This search addresses the strain along [010] under uniaxial stress at which Zr3GeO8 (Pmmm) attains a band gap of 1.20 eV (tolerance 0.01 eV), using VASP at the PBE level. Calculations were restricted to 0, +1, +2 and +3 %.

At +1 %, a value of 1.23 eV is obtained.

This exceeds the target, and with only one run available the direction of change is unknown. A run at +2 % gives 1.20 eV.

The target of 1.20 eV is thus met within the tolerance, and no further runs were required.